Selection of a candidate from crystals of space group I-4 on the basis of band gap

This section describes a search among 9 crystals of space group I-4 for a band gap of 2.12 eV (tolerance 0.07 eV). Candidates were calculated sequentially with HSE06 in VASP 6.6.1. The structures employed here were taken from earlier relaxations performed with r2SCAN. The following table gives the known mean atomic mass for every candidate.

```
candidate   mean atomic mass (u)
Al4As2PN                      38
Zn2SiSnSb4                    96
Al4GaSb5                      79
CdCu2GeTe4                   103
MgCu2GeTe4                    92
Zn2SiSnBi4                   139
Al4GaP5                       33
Cu2HgGeTe4                   114
Cu2ZnSnSe4                    78
```

For crystals of space group I-4, earlier calculations indicate that the band gap is mostly smaller where the mean atomic mass is higher. This relation informed the order in which candidates were examined. The calculation for Cu2ZnSnSe4, the first candidate, gives 0.80 eV. The value lies below the target. The next candidate, Al4GaP5, has a lower mean atomic mass of 33 u and yields 2.30 eV. From the last two results, a linear estimate gives a mean atomic mass of approximately 38 u. Among the candidates not yet calculated, Al4As2PN (38 u) is nearest, and its value is 1.62 eV. Although the rule guiding the search, combined with the results of three runs, indicates that the desired crystal should have a mean atomic mass of between 33 u and 38 u, none of the candidates still to be tried lies in that range, and the search therefore ends here. The value closest to the target of 2.12 eV was 2.30 eV, for Al4GaP5.